Which of 13 crystals of space group C2/c has an effective hole mass of 0.5 mₑ, within 0.1 mₑ? To find out, I calculated the effective hole mass of the candidates one at a time with PBEsol in the unnamed code.

The table below lists the minimum direct gap of each candidate, as known from earlier calculations.

```
candidate  minimum direct gap (eV)
KSbS2                         1.47
Cd2As3I                       1.08
ThTi2O6                       3.37
NaMgGaO3                      2.31
Sr3Si2As4                     0.78
CaCdSi2O6                     3.80
Ta2O5                         3.35
AlInS2                        0.82
Sr3Si2Sb4                     0.41
VAg3O4                        1.11
CaZnSi2O6                     4.24
MgTeH2O5                      2.46
Ca2In2O5                      1.07
```

For crystals of space group C2/c, earlier results indicate that the effective hole mass is mostly larger where the minimum direct gap is larger. The choice of candidates followed this.

The first candidate was CaCdSi2O6, for which the effective hole mass came out as 2.2 mₑ. That is too high, so I took a crystal with a smaller minimum direct gap next: KSbS2, with a minimum direct gap of 1.47 eV. It gave 0.8 mₑ. Joining the last two results by a straight line suggests a minimum direct gap of about 0.97 eV. I took Ca2In2O5 (1.07 eV), the nearest of those left, and obtained 0.7 mₑ. To bring the value down, the next crystal needed a smaller minimum direct gap. I took AlInS2, with 0.82 eV, and the result was 0.5 mₑ. The search can stop here, as this crystal matches the target value, 0.5 mₑ.